## The density of states near the Fermi level of Rh (fcc) as a function of the thickness of a film with (111) faces

For Rh (fcc), the density of states near the Fermi level depends on the thickness of a film with (111) faces. The aim is a density of states near the Fermi level of 1.824 states/eV per atom, within 0.010 states/eV per atom. We calculate it with PBE+SOC in FLEUR MaX-R8.1. The structures used here come from an earlier relaxation with PBEsol. The choice of setting is limited. A run can be made at 4.4, 6.5, 8.7 and 10.9 Å only.

The first run, at 6.5 Å, gives 1.659 states/eV per atom. So far the value is too low. To learn which way to go, we calculate at 10.9 Å as well. This gives 1.539 states/eV per atom.

The result moved further from the target. The next setting, 4.4 Å, lies on the other side. There the value is 1.830 states/eV per atom. That value falls within the tolerance, and the search stops here.